The runs below search 11 crystals of space group Pm that contain oxygen for one whose band gap is 3.569 eV, allowing 0.100 eV either way. Each run covers one candidate and uses HSE06 in the unnamed code. Before these calculations, all structures were relaxed with a different method, r2SCAN. Each candidate's mean atomic mass was available from the start and is listed below.

```
candidate,mean atomic mass (u)
TaNbSb2O10,48
HfWO5,63
TaNbV2O10,38
TaNbP2O10,35
ZrTi3O8,30
TaNbBi2O10,61
HfTi2RuO8,42
HfTi2VO8,38
TaNbAs2O10,42
HfTi2TaO8,49
HfMoO5,51
```

Within crystals of space group Pm that contain oxygen, previous results show an opposite trend between the two properties: as the mean atomic mass increases, the band gap mostly decreases. The next candidate is chosen with this in mind.

1. First, TaNbAs2O10 is calculated. Its band gap is 1.629 eV.
2. The last result is too low, so a crystal with a lower mean atomic mass is next: TaNbP2O10, whose mean atomic mass is 35 u. It gives 3.501 eV.

This crystal meets the target of 3.569 eV, which ends the search.